We have been determining, by calculation with GFN1-xTB in tblite, which strain along [100] under uniaxial stress gives Ti2CN (P4/mmm) a transverse strain of 0.493 % to within 0.050 %. The set of settings we were able to run comprises -1.6, -0.8, +0.8 and +1.6 % and nothing else.

The search opened with a run at +0.8 %, which gave -0.233 %. Since a crystal that is stretched in one direction usually shrinks across it, and the value found so far was too low, the search shifted to -0.8 %, where the result was 0.233 %.

Drawing a straight line through the two most recent results puts the target near -1.69 %. We therefore chose -1.6 %, which is as close as the settings allow, and found 0.472 %. The result matches the target of 0.493 % within the tolerance, and with three runs made the search was finished.